Which of 12 films that contain zinc has an electron affinity of 3.4 eV, within 0.1 eV? The electron affinity is calculated with LAK in VASP, one candidate at a time. Structures used here come from an earlier relaxation with r2SCAN. The table below lists the band gap of each candidate, taken from earlier calculations.

<table>
<tr><th>candidate</th><th>crystal structure</th><th>film</th><th>band gap (eV)</th></tr>
<tr><td>ZnHgTeSe(11-20)</td><td>P3m1</td><td>8.6 Å</td><td>1.50</td></tr>
<tr><td>Zn2BeS3(11-20)</td><td>P3m1</td><td>5.5 Å</td><td>3.17</td></tr>
<tr><td>ZnHgSe2(11-20)</td><td>P3m1</td><td>8.3 Å</td><td>1.70</td></tr>
<tr><td>CaZn2P2(11-20)</td><td>P-3m1</td><td>8.0 Å</td><td>1.80</td></tr>
<tr><td>MgZn2O3(010)</td><td>Imm2</td><td>19.4 Å</td><td>2.18</td></tr>
<tr><td>Zn2AgBO4(100)</td><td>I-42m</td><td>11.8 Å</td><td>1.14</td></tr>
<tr><td>ZnO(110)</td><td>rock salt</td><td>9.1 Å</td><td>0.54</td></tr>
<tr><td>ZnHgS2(11-20)</td><td>R3m</td><td>7.9 Å</td><td>1.92</td></tr>
<tr><td>ZnS(110)</td><td>zinc blende</td><td>7.7 Å</td><td>3.27</td></tr>
<tr><td>ZnHgSeS(11-20)</td><td>P3m1</td><td>8.1 Å</td><td>1.91</td></tr>
<tr><td>Zn2BeTeS2(010)</td><td>Imm2</td><td>7.8 Å</td><td>2.06</td></tr>
<tr><td>ZnBeHgTe3(010)</td><td>Cm</td><td>8.5 Å</td><td>1.98</td></tr>
</table>

In earlier results for films that contain zinc, crystals with a larger band gap mostly show a smaller electron affinity, and the candidates are chosen accordingly.

First, ZnS(110) is calculated, giving 3.2 eV. Too low. Next comes Zn2BeS3(11-20), whose band gap is smaller at 3.17 eV, and it gives 3.4 eV. The search is complete, since this crystal's result is within the tolerance.